This search covers 14 crystals that contain oxygen. The target is a mean nearest-neighbour distance of 1.7570 Å, with a tolerance of 0.0200 Å, and I calculate the candidates singly with LDA+U in SIESTA 5.4.2.

For every candidate I already have the mean atomic mass, given in this table.

| candidate | structure | mean atomic mass (u) |
|---|---|---|
| Ba2HfTiO6 | Fm-3m | 59.70 |
| Ba3ZrSn2O9 | Cmmm | 58.98 |
| MgSnO3 | R-3 | 38.20 |
| HfTiO4 | I-4m2 | 48.39 |
| TiWO5 | I4mm | 44.53 |
| Rb2NaTi2AgO6 | C2 | 41.13 |
| MoO3 | Ama2 | 35.99 |
| Hf2TiPb3O9 | Pm | 78.03 |
| NbBiO4 | I4_1/amd | 60.98 |
| TiSnPb2O6 | P4mm | 67.70 |
| TiSiO4 | P6_3mc | 23.32 |
| Ta3SbN4O4 | Cm | 65.39 |
| MgTaVO6 | Cm | 39.13 |
| LiTiSnSbO6 | R3 | 39.13 |

For crystals that contain oxygen, the mean nearest-neighbour distance is mostly larger where the mean atomic mass is higher, according to earlier results. This guided my choice.

The first candidate is MgTaVO6, with a mean nearest-neighbour distance of 1.8160 Å.

Since the result is too high, I moved to MoO3, whose mean atomic mass is lower at 35.99 u. The result is 1.7589 Å.

With this result, I have found the crystal I was looking for, after two runs.